Which of 10 crystals of space group Pca2_1 has a shear modulus of 24.6 GPa, within 2.0 GPa? The shear modulus is calculated with MACE-MPA-0 in MACE 0.3.16, one candidate at a time. Previous calculations have established the formation energy of all the candidates, which are summarised in the table below.

```
candidate  formation energy (eV/atom)
ZnAlNO                        -1.5610
HfO2                          -3.7090
CdSnO3                        -1.4906
NiAsP                         -0.2912
LiGeNO                        -1.2647
PdPtTe4                       -0.3231
TiNbO4                        -2.8983
CuSnO3                        -1.2413
LiSnNO                        -0.9837
ZnSnO3                        -1.6443
```

Among crystals of space group Pca2_1, previous calculations indicate that a higher formation energy usually goes with a lower shear modulus. This trend informs which candidate to examine next.

Calculated first, LiSnNO has a shear modulus of 36.4 GPa.

With the value above the target, PdPtTe4 is chosen for its higher formation energy of -0.3231 eV/atom. Its result is 24.3 GPa.

This crystal is therefore the one sought, and the search ends here.